# Screening crystals of space group R-3m for a target effective hole mass

Using r2SCAN+rVV10 in VASP 6.6.1, we calculate the effective hole mass of one candidate after another from 8 crystals of space group R-3m until one comes within 0.06 mₑ of 1.87 mₑ. The crystal structures had been relaxed beforehand with another method, r2SCAN.

The table below lists the band gap of each candidate, taken from earlier calculations.

```
candidate   band gap (eV)
Al2CO               1.186
ZnGeO2              0.643
Sc5Al3N8            0.796
K2LiLuCl6           5.670
MgNiO2              2.495
Rb2LiLuCl6          5.819
ZrPbN2              0.312
Cs2LiLuCl6          5.851
```

The choice is guided by earlier results for crystals of space group R-3m, in which those with a larger band gap mostly have a larger effective hole mass as well.

For the first candidate, Al2CO, the effective hole mass comes out at 0.62 mₑ.

The result is below the target. We therefore move to a larger band gap and take Rb2LiLuCl6 (5.819 eV), which gives 1.68 mₑ.

Since the value falls short of the target, the next candidate should have a larger band gap. This is Cs2LiLuCl6, at 5.851 eV, which yields 1.89 mₑ.

That matches the target, 1.87 mₑ, and the search ends here.